To find which of 9 films that contain lutetium has a work function of 2.3 eV within 0.1 eV, candidates are calculated one at a time with PBE in CP2K. The candidates and their mean nearest-neighbour distance, as found in earlier calculations, are as follows.

```
candidate        crystal structure                     film  mean nearest-neighbour distance (Å)
Lu2Hf3Ge10(001)                  –   9 Å, Lu at the surface                                2.705
LuYC(11-20)                      –   7 Å, Lu at the surface                                2.277
LuTiN2(110)                 P4/mmm                    6.7 Å                                2.162
LuNiP(110)            half-Heusler                    6.1 Å                                2.457
LaLu2Bi3(001)                    –  10 Å, Lu at the surface                                3.203
LuAlNiRe(110)                F-43m                    4.4 Å                                2.555
LuTe(10-10)              NiAs type                   10.4 Å                                2.966
LuSi2(11-20)                P6/mmm                   10.2 Å                                2.544
LaLu2Se3(001)                    –   9 Å, Lu at the surface                                2.874
```

For films that contain lutetium, earlier results suggest that the work function is mostly larger where the mean nearest-neighbour distance is larger. The choice of candidates follows this trend.

Starting with LuTe(10-10), the work function comes out at 3.4 eV. Since the value is too high, the search turns to a smaller mean nearest-neighbour distance, choosing LuNiP(110) (2.457 Å). It gives 3.5 eV. The result for LuNiP(110) does not follow the rule of thumb and lies further from the target. Other factors besides the mean nearest-neighbour distance play a part, and the search goes on. To bring the value down, a crystal with a smaller mean nearest-neighbour distance is chosen: LuTiN2(110), at 2.162 Å. It gives 2.2 eV. With this result the target is met, and the search among the crystals is complete.